Which of 9 crystals that contain titanium has a transverse speed of sound of 4.6 km/s, within 0.1 km/s? We calculated the transverse speed of sound one candidate at a time with PET-OMat-S in UPET. From earlier calculations, the candidates have the following values of mean nearest-neighbour distance.

| candidate | structure | mean nearest-neighbour distance (Å) |
|---|---|---|
| HfTi2MoO8 | P2 | 1.9648 |
| TiSi3C4 | P-4m2 | 1.9168 |
| Ti2VCN2 | P-3m1 | 2.1106 |
| TiAl3CoNiRh2 | Amm2 | 2.5565 |
| ZrTi2NbN4 | P4/mmm | 2.1660 |
| TiTa2NbN4 | Pmm2 | 2.2119 |
| ZrTi6CrC4 | P-6m2 | 2.2437 |
| TiCrC2 | R-3m | 2.0850 |
| TiMn2Co4Sb | P4/mmm | 2.5505 |

For crystals that contain titanium, earlier results show a lower transverse speed of sound mostly where the mean nearest-neighbour distance is larger, so this trend guides the search.

Starting with TiAl3CoNiRh2, we obtain 2.6 km/s.

Since the result is too low, we chose TiTa2NbN4, whose mean nearest-neighbour distance is smaller at 2.2119 Å, and obtained 4.4 km/s.

The last two results, taken on a straight line, call for a mean nearest-neighbour distance near 2.1736 Å, and the best match remaining, ZrTi2NbN4 with 2.1660 Å, gives 4.6 km/s.

The target, 4.6 km/s, is thus matched within the tolerance, and the search ends with this crystal after three runs.